# Finding the share of Sr replaced by Pb that gives Sr2CuO3 (Immm) the wanted lattice parameter c

For Sr2CuO3 (Immm), I searched for the share of Sr replaced by Pb that gives a lattice parameter c of 12.66 Å, within 0.02 Å. The runs used PBEsol in the unnamed plane-wave code. The runs are limited to 0, 25, 50, 75 and 100 %.

Starting at 0 %, I got 12.48 Å. Since the first run already used a setting at the end of the range, there was nowhere to go but back. Its value had been too low. I moved to 25 %. That run gives 12.56 Å. The linear estimate from the last two runs is about 56 %. I used 50 %, the closest setting, and got 12.65 Å. This is close enough to 12.66 Å. The search ends after three runs.